For Se (P3_221), we vary the share of Se replaced by S until the shear modulus matches 9.6 GPa to within 0.2 GPa, calculated with PBE+D3(BJ) in the unnamed code. Only the settings 0, 33.3, 66.7, 83.3 and 100 % are admissible for the calculations.

We start at 100 % and obtain 9.2 GPa. The first run used a setting at one end of the available range and gave a value below the target, so only settings on one side remain. The next run, at 66.7 %, gives 11.5 GPa. As the target falls between the values at 66.7 % and 100 %, we try 83.3 %, which gives 9.6 GPa. This value falls inside the tolerance, which concludes the search.